So here's the problem: for MnB2 (P6/mmm), what biaxial strain in the (0001) plane gives a strain normal to the plane of −1.05 %, to within 0.09 %? We'll work it out with PET-OMat-S calculations in UPET. The set of possible runs is limited to -1.6, -0.8, +0.8 and +1.6 %.

Our first setting is −1.6 %, and it gives 0.63 %. The value so far is too high. We know that a crystal that is stretched in a plane usually gets thinner across it, so the next setting should lie on the side that corrects this. That points to −0.8 %, which gives 0.34 %. Right direction, not far enough. So we continue to +0.8 % and get −0.46 %. A straight line through the last two results hits the target at roughly +1.98 %. The nearest setting to that is +1.6 %, which gives −1.08 %. This result is within the tolerance, which ends the search.

Putting it all together, this table shows each run in the sequence we did them.

<table>
<tr><th>strain (%)</th><th>normal strain (%)</th></tr>
<tr><td>−1.6</td><td>0.63</td></tr>
<tr><td>−0.8</td><td>0.34</td></tr>
<tr><td>0.8</td><td>−0.46</td></tr>
<tr><td>1.6</td><td>−1.08</td></tr>
</table>